We searched 8 crystals of space group Ibam for one with a volume per atom of 29.366 Å³, to within 0.400 Å³. Candidates were calculated one after the other with r2SCAN+D3(BJ) in VASP.

The following table gives the known mean atomic mass of each candidate.

| candidate | mean atomic mass (u) |
|---|---|
| SnSe2 | 92.22 |
| SiTe2 | 94.43 |
| SiS2 | 30.74 |
| BeCl2 | 26.64 |
| GeS2 | 45.58 |
| BeI2 | 87.60 |
| BeBr2 | 56.27 |
| GeSe2 | 76.86 |

For crystals of space group Ibam, earlier results indicate that the volume per atom is mostly larger where the mean atomic mass is higher. The choice of candidates follows this trend. We started with SiS2, which gives 24.156 Å³. Too low a value calls for a higher mean atomic mass. The next candidate is BeBr2, at 56.27 u, and it gives 26.402 Å³. Fitting a straight line to the last two results gives a mean atomic mass of about 89.96 u for the target. The next candidate is SnSe2 (92.22 u), the nearest one remaining, which gives 32.825 Å³. The linear estimate based on the last two results is a mean atomic mass of about 72.86 u. We therefore calculated GeSe2, whose mean atomic mass of 76.86 u is the closest among those left, and obtained 29.102 Å³. That matches the target of 29.366 Å³, so this is the crystal sought, found after four runs.